The aim is to locate the pressure for which the minimum optical phonon frequency of Sc (hcp) comes to 157.34 cm⁻¹ within 1.00 cm⁻¹, using MACE-MPA-0 in MACE 0.3.16. We can run the calculation at 0, 1.5, 3 and 6 GPa and at no other setting.

The first run, at 1.5 GPa, gives 141.60 cm⁻¹. That is too low, and since a single run does not show which way to go, a second run was made at 0 GPa, giving 135.70 cm⁻¹. A linear estimate from the last two results points to roughly 5.5 GPa. Running at 6 GPa, the nearest setting to that, gives 156.85 cm⁻¹. That is within the tolerance of the target, so the search stops here.

Putting the runs together in the order they were made gives the following table.

\begin{tabular}{lr}
\hline
pressure (GPa) & min. optical phonon at Γ (cm⁻¹) \\
\hline
1.5 & 141.60 \\
0 & 135.70 \\
6 & 156.85 \\
\hline
\end{tabular}